The question is at which biaxial strain in the (001) plane the volume per atom of Zr2HfNbO8 (Pmm2) reaches 12.0 Å³, within 0.1 Å³. Calculations with PBE in VASP 6.6.1 answer it. Calculations are available only at 0, +1.2, +2.4 and +3.6 %.

The first run, at 0 %, gives 11.3 Å³. The value so far is too low. Since stretching a crystal usually gives it more volume, the next setting is +1.2 %, which gives 11.5 Å³.

Drawn through the last two runs, a straight line meets the target at about +4.2 %. The next run is at +3.6 %, the nearest setting, and gives 11.9 Å³. This is close enough to the target, and three runs suffice.